Among 12 crystals of space group R3m, one with a minimum direct gap of 2.4 eV, within 0.1 eV, was searched for by calculating candidates one by one with HSE06 in VASP. All calculations were performed on structures relaxed beforehand with PBE.

For every candidate, the mean atomic mass is available beforehand, as listed below.

| candidate | mean atomic mass (u) |
|---|---|
| LiGaSe2 | 58.7 |
| TiSiC2 | 25.0 |
| LuAlO3 | 50.0 |
| TiSn3TeS7 | 63.0 |
| Cd2TeSe | 107.8 |
| SnPbSeS | 109.2 |
| ZnHgSe2 | 106.0 |
| GaBSbAs | 69.3 |
| InAlN2 | 42.5 |
| Al5As3P2 | 42.2 |
| MgPbS2 | 73.9 |
| ScAgPBr | 65.9 |

Earlier results for crystals of space group R3m show that those with a higher mean atomic mass mostly have a smaller minimum direct gap, and this trend guided the choice of candidates.

We began with Cd2TeSe, whose minimum direct gap comes out as 0.9 eV. Being too low, the value calls for a lower mean atomic mass. For MgPbS2, with 73.9 u, the result is 2.4 eV. With this result within the tolerance, the crystal meets the target of 2.4 eV, and no further candidates were examined.